Matching a target mean nearest-neighbour distance within a set of crystals that contain magnesium

A search is made among 13 crystals that contain magnesium for a mean nearest-neighbour distance of 2.392 Å, within 0.030 Å. One candidate at a time is calculated, with LDA in CP2K.

Listed below is the mean atomic mass of each candidate, known beforehand.

```
candidate	structure	mean atomic mass (u)
Mg2AlAgS4	I-42m	38.96
Mg4Te2SeS	Aem2	57.93
Mg3Zn2S5	I4/mmm	36.40
MgZn4CdS6	R3m	49.22
MgNiPI	Pmm2	60.22
MgCl2	Cmcm	31.74
MgZn5Te6	P-31m	93.07
Mg3CdF8	Pmmm	28.11
MgSn5Se6	Cmm2	90.97
CaMg5N4	C2	21.76
Mg3ZnO4	Cm	25.29
Mg5Te2Se2S	Imm2	56.67
Mg3Cu3P4	P-43m	38.74
```

Among crystals that contain magnesium, a higher mean atomic mass has mostly gone with a larger mean nearest-neighbour distance in earlier results. The choice is guided by this.

The first candidate is Mg3Zn2S5, with a mean nearest-neighbour distance of 2.528 Å.

Above target, so the next candidate has a lower mean atomic mass: Mg3ZnO4 at 25.29 u, giving 1.959 Å.

From a straight line through the two latest results, a mean atomic mass of about 33.74 u is expected to meet the target. MgCl2, with 31.74 u, is nearest among the remaining ones. Result: 2.410 Å.

This crystal meets the target. The search was completed in three runs.